For MgSe (wurtzite), the share of Se replaced by S giving a mean nearest-neighbour distance of 2.4520 Å (within 0.0040 Å) is determined by PBEsol calculations in Quantum ESPRESSO. Calculations are available only at 0, 33.3, 50, 83.3 and 100 %.

The run at 100 % comes first and gives 2.4446 Å. With the value of the first run too low at the extreme setting, the search can proceed in one direction only. It continues with 50 %, giving 2.4767 Å.

A straight line through the last two runs reaches the target at about 88 %. The nearest available setting, 83.3 %, gives 2.4547 Å. With the target of 2.4520 Å met within tolerance, no further run is needed. The search took three runs.